The task is to identify which of 13 crystals of two elements has an electronic permittivity within 0.400 of 14.570, calculating the electronic permittivity with PBE+D3(BJ) in the unnamed code for one candidate at a time. The candidates and their band gaps, as obtained in earlier calculations, are as follows.

| candidate | structure | band gap (eV) |
|---|---|---|
| CaCl2 | R-3m | 5.2 |
| SnS2 | CdI2 type | 1.2 |
| TiF4 | I4/mmm | 3.1 |
| Al2O3 | R-3 | 5.9 |
| MoSe2 | P6_3/mmc | 0.7 |
| HfO2 | P4_2/nmc | 4.7 |
| LuCl3 | C2/m | 4.8 |
| HfCl4 | P2/c | 4.0 |
| SiS2 | Ibam | 2.6 |
| V2O5 | Pmmn | 1.8 |
| MoS2 | P6_3/mmc | 0.8 |
| BiF5 | I4/m | 2.1 |
| SiSe2 | Ibam | 1.5 |

Within crystals of two elements, earlier results link a larger band gap to a lower electronic permittivity in most cases. Candidates are chosen with this in mind.

We start with LuCl3: 2.994.

To bring the value up, MoSe2 is chosen for its smaller band gap of 0.7 eV. It yields 14.325.

With this result the crystal in question is found, after two runs.